At which pressure does the volume per atom of V3Si (Pm-3n) reach 12.61 Å³, within 0.03 Å³? Calculations with LAK in VASP 6.6.1 answer this. The calculations are limited to 0, 4, 8 and 12 GPa.

The run at 0 GPa comes first and gives 13.27 Å³. With the value too high and given that pressure lowers the volume per atom, the search continues at 4 GPa: 13.03 Å³. A linear estimate from the last two runs puts the target at about 11.0 GPa, so we run the closest setting, 12 GPa, and get 12.59 Å³. That matches 12.61 Å³ within tolerance, so the search stops here, after three runs.